Locating a desired maximum zone-centre phonon frequency without LO shift among crystals that contain bismuth

Calculations with PBE in VASP, performed for one candidate at a time, were used to find which of 12 crystals that contain bismuth has a maximum zone-centre phonon frequency without LO shift of 294.6 cm⁻¹, within 20.0 cm⁻¹.

Earlier calculations provide the volume per atom for every candidate, as given below.

```
candidate    structure  volume per atom (Å³)
AlGaBiAs          Pmm2                28.231
CuBiO3            R-3c                13.697
Cd2BiCl          P-6m2                33.511
Ca4BiSbO          I4mm                26.607
GaBi       zinc blende                33.577
BaMg2Bi2         P-3m1                34.988
Ni4BiAs3          Pmm2                15.942
NbBiO4            P2/c                13.609
TaSn2BiO6          R-3                15.265
AgBiO2          Pmc2_1                16.821
AlPb2BiO6        Fm-3m                13.249
PtBi4           P4/nbm                29.028
```

The choice of the next candidate was based on earlier results for crystals that contain bismuth, in which a larger volume per atom mostly accompanies a lower maximum zone-centre phonon frequency without LO shift.

1. Starting with TaSn2BiO6, we obtain a maximum zone-centre phonon frequency without LO shift of 721.2 cm⁻¹.
2. With the value above the target, we turned to Cd2BiCl, whose volume per atom is larger at 33.511 Å³, giving 130.4 cm⁻¹.
3. Following the linear estimate of about 28.440 Å³ for the volume per atom, the next candidate was AlGaBiAs (28.231 Å³), which yields 307.8 cm⁻¹.

Since its value matches the target of 294.6 cm⁻¹ within the tolerance, this crystal is the one that was looked for.